### The share of Te replaced by Se that gives BiSbTe3 (R3m) a chosen density

At what share of Te replaced by Se does the density of BiSbTe3 (R3m) come to 7.483 g/cm³, within a tolerance of 0.020 g/cm³? Calculations with LDA in GPAW are used to find out. For this question the available runs cover 0, 33.3, 66.7 and 100 % only.

At 0 %, the starting point, the calculation yields 7.533 g/cm³. Too high at the extreme setting, so the next run moves inward. At 33.3 % the result is 7.475 g/cm³. This result lies within the tolerance, and the search ends. By interpolation, a setting of about 28.7 % would give exactly 7.483 g/cm³.